This search runs through 13 films that contain aluminium, one calculation at a time, until one has an electron affinity of 4.322 eV, within 0.050 eV. All calculations use PBEsol in GPAW.

Earlier calculations already provide the band gap of each candidate, as listed below.

```
candidate         crystal structure                    film  band gap (eV)
AlInO3(11-20)                   R3c                   7.7 Å            1.8
AlInP2(100)                   P-4m2                  14.0 Å            0.9
Al2InAs2P(010)                   Cm                   6.1 Å            0.4
AlIn2Cu3O6(100)                   –  14 Å, O at the surface            0.2
BaAlSiH(11-20)                 P3m1                   8.6 Å            0.5
SrAlGaSe4(100)               P4/nbm                   7.7 Å            2.4
AlPS4(100)                      I-4                  11.1 Å            1.9
AlAs(10-10)                wurtzite                  10.4 Å            1.5
AlInSbP(11-20)                  R3m                   6.4 Å            0.3
Al2Ga3Sb4As(010)                 Cm                   4.3 Å            1.3
Al2InAs3(11-20)                P3m1                   4.1 Å            1.7
AlInAsP(010)                     Pm                  18.4 Å            0.9
AlCuTe2(11-20)                 P3m1                   6.4 Å            0.2
```

Previous results for films that contain aluminium point to a pattern. Those with a larger band gap tend to have a smaller electron affinity, and this pattern steers the search.

For Al2InAs3(11-20), tried first, the electron affinity is 3.745 eV. This is too low, so the next candidate should have a smaller band gap: AlInAsP(010), with 0.9 eV. It gives 4.315 eV. That result lies within the tolerance, which makes this crystal the one being sought. The search ends after two runs.